Among 14 crystals that contain tin, the one with a band gap of 3.2 eV, within 0.2 eV, is sought. The band gap is calculated with G0W0@PBE in VASP 6.6.1 for one candidate at a time. Relaxed structures from r2SCAN served as input for the calculations reported here. The following table gives the known mean atomic mass of every candidate.

<table>
<tr><th>candidate</th><th>structure</th><th>mean atomic mass (u)</th></tr>
<tr><td>Si4Ge3Sn</td><td>Pmm2</td><td>56</td></tr>
<tr><td>Si5Sn</td><td>I-4m2</td><td>43</td></tr>
<tr><td>SnSiO4</td><td>P2_1/c</td><td>35</td></tr>
<tr><td>SiGeSn2O8</td><td>Cmmm</td><td>39</td></tr>
<tr><td>Nb2SnO6</td><td>P-3m1</td><td>45</td></tr>
<tr><td>HfTi2SnO8</td><td>Imm2</td><td>43</td></tr>
<tr><td>CdGe2SnO7</td><td>C2</td><td>44</td></tr>
<tr><td>HfZn2SnO6</td><td>R3</td><td>52</td></tr>
<tr><td>Si3Sn</td><td>P-4m2</td><td>51</td></tr>
<tr><td>GeSnO4</td><td>C2</td><td>43</td></tr>
<tr><td>HfSn3O8</td><td>Cmmm</td><td>55</td></tr>
<tr><td>Si3Sn</td><td>R3m</td><td>51</td></tr>
<tr><td>Si2GeSnO8</td><td>C2</td><td>31</td></tr>
<tr><td>Ti2SnO6</td><td>C2</td><td>34</td></tr>
</table>

In earlier results for crystals that contain tin, the band gap is mostly smaller when the mean atomic mass is higher. The selection of candidates is based on this.

The first candidate is HfSn3O8, for which a band gap of 2.0 eV is obtained. This result is below the target, so a crystal with a lower mean atomic mass is taken next: Si3Sn (P-4m2), whose mean atomic mass is 51 u. It gives 0.6 eV. Contrary to expectation, Si3Sn (P-4m2) gives a value further from the target. This indicates that the mean atomic mass is not all that counts, and further candidates are considered. A lower mean atomic mass is sought in the next candidate because the last result lies below the target. This leads to SiGeSn2O8, with 39 u, which gives 3.3 eV. For SiGeSn2O8, the calculated value of 3.3 eV is sufficiently close to the target, so no further candidates are needed.